**Worked solution: matching the density of Ge3Sn (P3m1) by choice of biaxial strain in the (11-20) plane**

The task is to find the biaxial strain in the (11-20) plane that brings the density of Ge3Sn (P3m1) to 5.33 g/cm³ within 0.01 g/cm³. I use r2SCAN in VASP for each run. The settings available to me are 0, +0.5, +1 and +1.5 %, and nothing in between.

At +1.5 % I obtain 5.29 g/cm³. The result is too low. I know that stretching a crystal usually lowers its density, so the next setting is +0.5 %. It gives 5.37 g/cm³. From the last two points, a straight line gives roughly +1.00 %. The closest setting I can use is +1 %, and it gives 5.33 g/cm³. The result lies within the tolerance, and I end the search.